Which of the crystals of space group R-3m has the volume per atom we want?

I look among 11 crystals of space group R-3m for one with a volume per atom of 19.83 Å³, within 0.30 Å³. Each candidate is calculated separately with PBEsol in VASP.

The following table gives the known mean atomic mass of every candidate.

```
candidate  mean atomic mass (u)
LuZr2B6                    46.9
AuAsO2                     76.0
Ba3Nb2O8                   55.8
InCuO2                     52.6
GeSn4                     109.5
Co3Ag2                     78.5
NaAg7O4                    70.2
Y2CO                       51.5
Ni3Sn2P2                   67.9
AlGaPt                     97.3
Ag5Br2N                    89.1
```

In earlier results for crystals of space group R-3m, the mean atomic mass and the volume per atom mostly rise together: a higher mean atomic mass usually means a larger volume per atom. I let this guide the search.

I start with Y2CO. The calculation gives 14.88 Å³.

Since the value is too low, I move to Ni3Sn2P2, whose mean atomic mass is higher at 67.9 u. The result is 15.14 Å³.

This is too low, so I take a crystal with a higher mean atomic mass next: Ag5Br2N, whose mean atomic mass is 89.1 u. It gives 19.80 Å³.

That fits 19.83 Å³ within the tolerance, and the search ends after three runs.